Which of these 10 single layers has an electron affinity of 2.6 eV, to within 0.1 eV? We find out by calculating candidates one after another with PBE+D3(BJ) in SIESTA.

Here is the band gap of each candidate, taken from earlier calculations:

| candidate | band gap (eV) |
|---|---|
| SrBi2O4 | 2.94 |
| Ca2ZnCl6 | 4.64 |
| SnO | 2.54 |
| BiSbSe2I2 | 1.40 |
| GaSBr | 1.45 |
| Sb4Te4SeS | 0.76 |
| BiSb3Te6 | 0.89 |
| Ga4Te2SeS | 1.53 |
| Hg6Si2O7 | 2.14 |
| Bi2Te2S | 1.03 |

Within single layers, the electron affinity is mostly smaller when the band gap is larger, based on earlier results. We lean on that here.

1. Starting with BiSb3Te6, we get an electron affinity of 4.1 eV.
2. The result is above target, so a larger band gap is called for. SnO has 2.54 eV and comes out at 2.7 eV.

This is the crystal we were looking for, so the search stops after two runs.